The task is to find, among 12 crystals of three elements, a crystal whose Young's modulus lies within 8 GPa of 39 GPa. Candidates are calculated one after the other with PET-MAD-S 1.6 in UPET. Earlier calculations provide the volume per atom for every candidate, as listed in the table.

| candidate | structure | volume per atom (Å³) |
|---|---|---|
| Ga4BiSb3 | Pmm2 | 29.70 |
| HfMoAs4 | Cm | 18.56 |
| HfGeN2 | C2/m | 13.34 |
| InPt6Sb | P4/mmm | 16.43 |
| TaNb5N6 | Cm | 10.91 |
| LiGaS2 | I-42d | 20.00 |
| Ca3PbF8 | Cmmm | 14.47 |
| InAg2Sb | P-6m2 | 23.16 |
| Ga3SbAs2 | Imm2 | 24.71 |
| CdHg2Se3 | P3m1 | 29.47 |
| ZrHfCu | I4mm | 18.88 |
| TiIr2W | P4/mmm | 14.98 |

Since earlier results for crystals of three elements show that those with a larger volume per atom mostly have a lower Young's modulus, the volume per atom of each candidate offered a guide to where its Young's modulus would lie.

1. The first result is that of ZrHfCu: 121 GPa.
2. The result lies above the target. The next candidate therefore has a larger volume per atom: Ga3SbAs2, at 24.71 Å³, which gives 91 GPa.
3. The result is too high. Turning to a larger volume per atom, the next candidate is CdHg2Se3 (29.47 Å³), which gives 37 GPa.

This matches the target of 39 GPa, so the search stops with this crystal.